At which biaxial strain in the (100) plane does InSb (Cmcm) reach a volume per atom of 30.039 Å³, within 0.080 Å³? This is answered with PET-OMat-S calculations in UPET. Only the settings -1, 0, +1 and +2 % are available for calculation.

Starting at 0 %, the result is 29.423 Å³.

The search has so far given a value that is too low. We used the fact that stretching a crystal usually gives it more volume to choose the next setting. That setting is +2 %. The result is 30.534 Å³.

The last two runs, joined by a straight line, point to about +1.1 %. The closest available setting, +1 %, gives 29.988 Å³.

This result matches the target of 30.039 Å³ within the tolerance. The search ends here, after three runs.